## Ga2TeSe (P3m1): setting the lattice parameter a by pressure

For Ga2TeSe (P3m1), the pressure is varied until the lattice parameter a reaches 3.847 Å, within 0.008 Å. Each value comes from r2SCAN+D3(BJ) in VASP. Runs are only possible at the settings 0, 2, 4 and 6 GPa.

The search begins at 0 GPa, with a result of 3.920 Å. The current result is too high, and pressure usually shortens the lattice parameters. The search therefore moves to 2 GPa and obtains 3.873 Å. The last two runs, joined by a straight line, point to about 3.1 GPa. The closest setting we can use is 4 GPa, giving 3.833 Å. The search ends without a match. The target of 3.847 Å falls between the results of the neighbouring settings 2 GPa and 4 GPa, and both miss it by more than the tolerance. 4 GPa comes closest, at 3.833 Å. Linear interpolation puts the target near 3.3 GPa.

The runs discussed on this page are summarised in the table below, in the order they were made.

```
pressure (GPa)  a (Å)
0               3.920
2               3.873
4               3.833
```